Among 13 crystals that contain yttrium, we look for an elastic constant C11 of 55.30 GPa within 10.00 GPa. Candidates are run one after another, with r2SCAN in the unnamed plane-wave code. For each candidate, the formation energy is known from earlier calculations:

\begin{tabular}{lr}
\hline
candidate & formation energy (eV/atom) \\
\hline
YAl2 (cubic Laves) & -0.596 \\
Y2Sc5InN8 (P4/mmm) & -1.781 \\
YPb3 (Cu3Au type) & -0.390 \\
YPt3 (Cu3Au type) & -1.067 \\
LaY4N5 (R-3m) & -1.858 \\
La4Y2O9 (R3) & -3.710 \\
Y2ScInN4 (I-4m2) & -1.461 \\
YAlO3 (R32) & -3.377 \\
YTiGa (P4/nmm) & -0.493 \\
YAlN2 (P-6m2) & -1.225 \\
Y3MgN (Pm-3m) & -0.850 \\
Lu5Y2GaN8 (P4/mmm) & -1.743 \\
YSc2N3 (P-3m1) & -2.071 \\
\hline
\end{tabular}

Earlier results for crystals that contain yttrium show that a higher formation energy mostly goes with a lower elastic constant C11. This guides the choice.

For Y3MgN, the first candidate, the elastic constant C11 is 130.30 GPa. Above target. YTiGa has a higher formation energy, -0.493 eV/atom, and gives 122.12 GPa. This is too high, so we pick a crystal with a higher formation energy: YPb3, at -0.390 eV/atom. It gives 58.26 GPa. That matches 55.30 GPa. The search ends after three runs.